The task: find, among 11 crystals of space group P-6m2, a crystal whose mean nearest-neighbour distance is 2.482 Å, within 0.040 Å. Each candidate gets its own PBE calculation in VASP 6.6.1. We already know the mean atomic mass of every candidate, as the table shows.

```json
[
  {"candidate": "NbVN2", "mean atomic mass (u)": 43},
  {"candidate": "Na4IN", "mean atomic mass (u)": 39},
  {"candidate": "MgMn6Al3As3", "mean atomic mass (u)": 51},
  {"candidate": "Zr4ZnGeC2", "mean atomic mass (u)": 66},
  {"candidate": "Sc2InBi3", "mean atomic mass (u)": 139},
  {"candidate": "MgAg4Ge", "mean atomic mass (u)": 88},
  {"candidate": "InNi4Ge", "mean atomic mass (u)": 70},
  {"candidate": "Cs6AsP", "mean atomic mass (u)": 113},
  {"candidate": "Ag3I2Br", "mean atomic mass (u)": 110},
  {"candidate": "KZn4SbO3", "mean atomic mass (u)": 52},
  {"candidate": "Mn6NiIr", "mean atomic mass (u)": 73}
]
```

For crystals of space group P-6m2, earlier results link a higher mean atomic mass to a larger mean nearest-neighbour distance in most cases. We let this steer the search.

We start with Sc2InBi3, whose mean nearest-neighbour distance comes out at 3.049 Å.

We need a lower value, so we choose MgAg4Ge, with a lower mean atomic mass of 88 u. Its result is 2.742 Å.

The last two results, on a straight line, place the target at a mean atomic mass near 45 u. NbVN2 lies closest with 43 u and gives 2.120 Å.

Joining the last two results with a straight line, we expect the target near a mean atomic mass of 69 u. The nearest candidate left is InNi4Ge, with 70 u. It yields 2.445 Å.

InNi4Ge meets the target with 2.445 Å, after four runs.